The task was to find the pressure that brought the lattice parameter b of Ti2SiSnO8 (Pmmm) to 6.4469 Å, within 0.0080 Å. Calculations were done with SevenNet-0 in SevenNet. Runs were possible only at 0, 4, 8 and 16 GPa.

Starting at 0 GPa, we obtained 6.5370 Å. The value was too high. Since pressure usually shortens the lattice parameters, the next run used 8 GPa, which gave 6.4439 Å. This met the target of 6.4469 Å within the tolerance after two runs in total. Between the runs, interpolation gave about 7.74 GPa for exactly 6.4469 Å.